We want to find the biaxial strain in the (100) plane at which the density of Ba2ZnN2 (I4/mmm) reaches 5.429 g/cm³, within 0.010 g/cm³. We answer this with calculations using MACE-MPA-0 in MACE 0.3.16. The runs are limited to -3, -2, -1 and 0 %.

We start at 0 %. The result is 5.332 g/cm³. The result was too low, so the setting had to change. From physics, stretching a crystal usually lowers its density. This points to -1 %, which gave 5.398 g/cm³. The last step helped, but it was too small. The next run is at -3 %, further on. It gives 5.527 g/cm³. Since the target is between the values at -3 % and -1 %, we run at -2 %. This gives 5.463 g/cm³. -2 % and -1 % are neighbouring settings. Their results enclose the target of 5.429 g/cm³. Still, both miss the tolerance. The nearer result is for -1 %, at 5.398 g/cm³. A straight line between them meets the target at about -1.5 %.